## Pd (fcc): adjusting share of Pd replaced by Au to reach a set volume per atom

We looked for the share of Pd replaced by Au at which Pd (fcc) has a volume per atom of 17.9 Å³, to within 0.1 Å³, using PBE in Quantum ESPRESSO. Calculations could be set up at 0, 25, 50, 75 and 100 % and at no other settings.

The first run, at 25 %, gave 16.0 Å³. Too low. With only one point the direction was unclear, so we ran a second calculation at 50 %, which gave 16.6 Å³. The last step went the right way but not far enough, so the next run was at 75 %, further on. It gave 17.2 Å³. The change was in the right direction and not large enough, so the next run went further, to 100 %, giving 17.9 Å³. It lay within the tolerance, and the search stopped there.